The strain normal to the plane of ZrTiNb2N4 (R3m) depends on the biaxial strain in the (0001) plane. We seek the setting that gives 0.85 %, within 0.20 %, using calculations with PBEsol in Quantum ESPRESSO. Only the settings -2, -1, +1 and +2 % may be used for runs. Intermediate values are not accessible.

Starting at -2 %, we obtain 2.04 %.

We know from physics that a crystal that is stretched in a plane usually gets thinner across it. With the present value too high, the appropriate next setting is -1 %, and the calculation there gives 0.97 %.

This agrees with the target within the tolerance, and the search concludes.